# Tuning of the lattice parameter c of ScTaO4 (Cmc2_1) by pressure

The pressure at which the lattice parameter c of ScTaO4 (Cmc2_1) reaches 5.0668 Å within 0.0100 Å is sought. It is determined by PBEsol calculations with VASP. Results can be obtained at 0, 5, 10 and 15 GPa and at no intermediate or additional settings.

A first run is made at 15 GPa, giving 4.9977 Å.

It is known that pressure usually shortens the lattice parameters. With the current value too low, 10 GPa was therefore chosen next, and 5.0646 Å was obtained. Since the target is reached within the tolerance, the search is complete.